At which biaxial strain in the (001) plane does the strain normal to the plane of AlN (zinc blende) reach −1.2 %, within 0.2 %? Calculations with MEAM in LAMMPS answer this. Calculations are available only at the following settings: -1.6, -0.8, +0.8 and +1.6 %.

At −0.8 %, the result is 1.2 %. The value so far is too high. Since a crystal that is stretched in a plane usually gets thinner across it, the next run moves to +0.8 %, which gives −1.2 %. The search is complete, since the result now meets the target of −1.2 % within the tolerance. It used two runs.